Searching crystals that contain aluminium for a given volume per atom

Search among 13 crystals that contain aluminium for a volume per atom of 13.55 Å³, within 0.80 Å³. Each volume per atom is calculated separately, with PBE+D4 in CP2K.

Candidates and their known mean atomic mass:

| candidate | structure | mean atomic mass (u) |
|---|---|---|
| AlInSbN | P3m1 | 69 |
| MgAl3 | Cmmm | 26 |
| LiAlO2 | P3m1 | 16 |
| Al2SbP | P-4m2 | 52 |
| LiAlO2 | R-3m | 16 |
| Al2GaIn2Sb5 | Cm | 96 |
| Al3Ga3SbN5 | Cm | 40 |
| Al3AsN2 | Imm2 | 31 |
| AlGa2As3 | P3m1 | 65 |
| GaAlAs2 | P-4m2 | 62 |
| AlP | zinc blende | 29 |
| Al2InSb2As | P3m1 | 81 |
| AlGaTeSe | P3m1 | 76 |

Earlier data on crystals that contain aluminium help here. Those with a higher mean atomic mass tend to have a larger volume per atom. So the mean atomic mass points to the next candidate.

1. The search begins with Al2GaIn2Sb5, whose volume per atom is 31.36 Å³.
2. The result is above the target. So the next pick is Al3AsN2, with a lower mean atomic mass of 31 u. It gives 13.27 Å³.

The tolerance is met, so this is the crystal we wanted.